This search looks among 12 crystals of space group R3m for one with a maximum zone-centre phonon frequency without LO shift of 314.02 cm⁻¹, within 20.00 cm⁻¹. Candidates are calculated one by one with LDA in CP2K 2026.2.

The table below shows the volume per atom for each candidate. The values come from earlier calculations.

| candidate | volume per atom (Å³) |
|---|---|
| Al2TeSe | 26.899 |
| MgZnTe2 | 30.054 |
| ZrTiPTe2 | 22.207 |
| AlInSbN | 20.830 |
| InTlSe3 | 24.230 |
| GaBAsN | 12.422 |
| AlInSbAs | 27.892 |
| AlInSbP | 26.410 |
| AlInP2 | 22.342 |
| Si3Ge | 20.064 |
| GeSnTeSe | 25.972 |
| AlInBi2 | 33.629 |

We choose candidates using a trend in earlier results for crystals of space group R3m. In these, the maximum zone-centre phonon frequency without LO shift is mostly lower when the volume per atom is larger.

We start with InTlSe3, which gives 172.87 cm⁻¹. This is too low, so the next candidate has a smaller volume per atom: AlInSbN, with 20.830 Å³. It gives 673.25 cm⁻¹. A linear estimate from the last two results gives a volume per atom of about 23.271 Å³. The closest remaining candidate is AlInP2, at 22.342 Å³. It gives 426.30 cm⁻¹. The screening stops here with no hit. By the guiding rule and the data so far, the volume per atom of the wanted crystal should lie between 22.342 Å³ and 24.230 Å³. Among the untried candidates, none has a volume per atom in this window. The closest value came from AlInP2: 426.30 cm⁻¹.